Aim: to find the strain along [110] under uniaxial stress at which the transverse strain of Hg2Pt (P4/mmm) reaches 0.660 %, within 0.100 %. Method: PBEsol calculations in VASP 6.6.1. The available settings are limited to -3, -1.5, +1.5 and +3 %, and each run uses one of these.

At -3 % the first result is 1.317 %. The current result is too high. It is known that a crystal that is stretched in one direction usually shrinks across it, so the search moves to +1.5 %, where the value is -0.633 %. A straight line through the last two runs reaches the target at about -1.5 %. The nearest available setting is -1.5 %, which gives 0.657 %. With this result inside the tolerance, the search is concluded.